Using PBE in VASP, I searched for the strain along [001] under uniaxial stress at which the calculated volume per atom of ZnCdHg2Te4 (Pmm2) equals 34.576 Å³ to within 0.020 Å³. Calculations can be carried out only at the following settings: -2.4, -1.2, 0, +1.2 and +2.4 %.

My first run used 0 % and gave a value of 34.757 Å³.

Given that stretching a crystal usually gives it more volume, and that the value so far was too high, the appropriate next setting was -2.4 %. At this setting I found 34.575 Å³.

With this value inside the tolerance, I stopped the search after two runs in total.